Question: which of 12 crystals that contain oxygen reaches an elastic constant C33 of 95.94 GPa, within 10.00 GPa? Candidates are taken one by one and calculated with PBEsol in the unnamed plane-wave code. Earlier calculations give the following values of formation energy for the candidates.

| candidate | formation energy (eV/atom) |
|---|---|
| ZnO (P4_2/mnm) | -1.44 |
| ZnSiO3 (R3c) | -2.15 |
| TaCuO3 (R-3c) | -2.06 |
| Mn2ZnO6 (P-31m) | -1.45 |
| LiBiO3 (R-3) | -1.24 |
| MgZnSi2O6 (R3) | -2.54 |
| SrZrTi2O6 (P4/mmm) | -2.88 |
| WPbO4 (I4_1/a) | -1.94 |
| Al2GaInO6 (P-6m2) | -2.07 |
| LiBiO2 (R-3m) | -1.34 |
| NaBiO3 (R-3c) | -1.15 |
| ZrTi2N2O (I4mm) | -2.07 |

The choice is guided by a trend seen earlier for crystals that contain oxygen. Those with a higher formation energy mostly show a lower elastic constant C33.

First calculated: LiBiO3, giving 80.64 GPa. The value falls short, so the next choice is ZnO, with a lower formation energy of -1.44 eV/atom. It comes out at 232.43 GPa. Through the last two results a straight line suggests a formation energy near -1.26 eV/atom. LiBiO2, at -1.34 eV/atom, is the nearest of the remaining candidates and gives 97.38 GPa. So this crystal meets the target 95.94 GPa, and no further candidates need to be checked.